The aim is to find, among 12 films that contain indium, one with an ionisation energy of 5.28 eV, within 0.05 eV. We calculate the ionisation energy for one candidate at a time with PBE in Quantum ESPRESSO 7.5.

The band gap of every candidate is already known from earlier calculations:

| candidate | crystal structure | film | band gap (eV) |
|---|---|---|---|
| Ga2InN3(010) | Cm | 10.0 Å | 0.8 |
| AlInO3(11-20) | R3c | 10.4 Å | 1.7 |
| Li2Zn3InN3(110) | – | 10 Å, In at the surface | 0.9 |
| InCuTe2(11-20) | P3m1 | 8.8 Å | 0.3 |
| GaIn3Sb4(010) | Cm | 6.9 Å | 0.3 |
| Ga2In3As2P3(100) | Imm2 | 4.1 Å | 1.2 |
| In3As2P(110) | – | 13 Å, P at the surface | 0.5 |
| GaIn2AsP2(100) | Imm2 | 8.3 Å | 1.2 |
| GaIn2N3(100) | Cmc2_1 | 5.2 Å | 0.2 |
| AlGaIn2Sb4(11-20) | R3m | 6.8 Å | 0.2 |
| Sc2InN3(001) | Immm | 14.5 Å | 0.4 |
| In2CS(11-20) | R3m | 7.7 Å | 0.6 |

For films that contain indium, earlier results point to a rule: a larger band gap usually means a higher ionisation energy. That guides the choice of candidates.

We start with GaIn3Sb4(010), which gives 4.61 eV. That is too low, so next comes a crystal with a larger band gap: Ga2InN3(010), at 0.8 eV. It gives 5.28 eV. This is the crystal the search was after, found after two runs.